### Adjusting strain along [110] under uniaxial stress to reach a target mean nearest-neighbour distance in GeSn (I-4m2)

The question is: what strain along [110] under uniaxial stress brings the mean nearest-neighbour distance of GeSn (I-4m2) to 2.910 Å, to within 0.002 Å? The calculations use PBE in Quantum ESPRESSO 7.5. Only the following settings can be used in a run: 0, +1.2, +2.4 and +3.6 %.

Run 1 is at 0 % and gives 2.875 Å. At this point the result is too low. It is known that stretching a crystal usually moves its atoms apart. Applying this, the next setting is +2.4 %, and the run gives 2.898 Å.

A straight line through the last two runs reaches the target at about +3.7 %. The nearest available setting is +3.6 %, and it gives 2.909 Å. This result is within the tolerance, and the search ends after three runs.

The runs described in this section appear in the table below, in the order in which they were carried out.

<table>
<tr><th>strain (%)</th><th>mean nearest-neighbour distance (Å)</th></tr>
<tr><td>0</td><td>2.875</td></tr>
<tr><td>2.4</td><td>2.898</td></tr>
<tr><td>3.6</td><td>2.909</td></tr>
</table>